We searched for the pressure that gave Li2Te (antifluorite) a band gap of 2.193 eV, within 0.010 eV. The calculations used PBEsol in ABINIT 10.8.3. The available settings were 0, 1.5, 3 and 4.5 GPa. No others could be used.

A first run at 0 GPa came out at 2.327 eV. The first run had used the setting at one end of the range. Its result was too high. Only settings on one side were left. The next was 1.5 GPa. It gave 2.257 eV. Fitting a straight line to the last two points gave about 2.9 GPa. At 3 GPa, the nearest available setting, the value was 2.191 eV. That fell within the tolerance. No further run was needed.

Here is the full record of runs, from first to last.

| pressure (GPa) | band gap (eV) |
|---|---|
| 0 | 2.327 |
| 1.5 | 2.257 |
| 3 | 2.191 |